## AlPd3Bi2Cl2 (I-4m2): pressure needed for a given lattice parameter c

Target: a lattice parameter c of 26.425 Å (within 0.030 Å) for AlPd3Bi2Cl2 (I-4m2). The pressure is varied and each setting is calculated with PBE+D3(BJ) in VASP. Calculations are available only at 0, 0.5, 1 and 2 GPa.

The search begins at 0 GPa with a result of 26.598 Å. The current result is too high, and pressure usually shortens the lattice parameters. The search therefore moves to 1 GPa. This gives 26.233 Å. A linear estimate through the last two points gives about 0.47 GPa, so the next run is at 0.5 GPa. It yields 26.404 Å. This is within the tolerance of the target, and the search ends after three runs.